Setting the mean nearest-neighbour distance of Ta (bcc) by thickness of a film with (110) faces

We want the thickness of a film with (110) faces at which Ta (bcc) has a mean nearest-neighbour distance of 2.817 Å, give or take 0.002 Å. I used EAM in LAMMPS to find it. The runs are limited to 7, 11.7, 16.4 and 21.1 Å.

At 11.7 Å, the first result is 2.799 Å. That is too low. One run doesn't show which way to go, so I made a second one at 16.4 Å. It gives 2.817 Å. This one is within the tolerance. The search is finished.